Question: at which biaxial strain in the (001) plane does the density of Ba3Zr2S7 (I4/mmm) reach 4.41 g/cm³, within 0.01 g/cm³? I answer it with r2SCAN+D3(BJ)-ATM calculations in the unnamed plane-wave code. Runs are possible at -2.4, -1.6, -0.8 and 0 % only, so I have to work with those points.

At 0 % the first run gives 4.25 g/cm³. Stretching a crystal usually lowers its density. With the current value too low, that points me to -1.6 %, and the run there gives 4.35 g/cm³. Taking the last two points as a straight line puts the target at roughly -2.56 %, so I go to -2.4 %, the nearest setting. It gives 4.41 g/cm³. That is within the tolerance, so I stop here after three runs.